Using VASP 6.6.1 at the r2SCAN level, we search for the pressure that brings the lattice parameter a of PtSi (Pnma) to 5.537 Å within 0.005 Å. Runs are available at 0, 4, 8 and 12 GPa and at no intermediate values.

A first calculation at 0 GPa returns 5.611 Å. The value so far is too high. Since pressure usually shortens the lattice parameters, the next run uses 8 GPa and gives 5.534 Å. This value is within the tolerance, and the search stops here after two runs. By interpolation, a value of exactly 5.537 Å lies at about 7.69 GPa.